Here I look among 13 crystals of space group I2_12_12_1 for one with a band gap of 0.220 eV within 0.050 eV, calculating each candidate in turn with PBEsol in the unnamed code. Earlier calculations give the mean nearest-neighbour distance of each candidate, as listed below.

| candidate | mean nearest-neighbour distance (Å) |
|---|---|
| ZnHg2Te3 | 2.756 |
| GaAuTeSe | 2.543 |
| Zn2CdSe3 | 2.504 |
| LaHfNO2 | 2.165 |
| AlAuSeS | 2.349 |
| InAgPBr | 2.511 |
| Zn2HgS3 | 2.391 |
| MgSiAsP | 2.355 |
| GaAgTeSe | 2.536 |
| ZnSiAsP | 2.313 |
| AlCuSeS | 2.303 |
| CdSiAsP | 2.360 |
| ZnSnBiP | 2.513 |

Among crystals of space group I2_12_12_1, a larger mean nearest-neighbour distance has mostly gone with a smaller band gap in earlier results, and this guides my choice.

1. The first candidate is GaAuTeSe. Its band gap is 0.000 eV.
2. The result is below the target. Next I try Zn2CdSe3, whose mean nearest-neighbour distance is smaller (2.504 Å), and obtain 0.254 eV.

This crystal meets the requirement, and the search ends.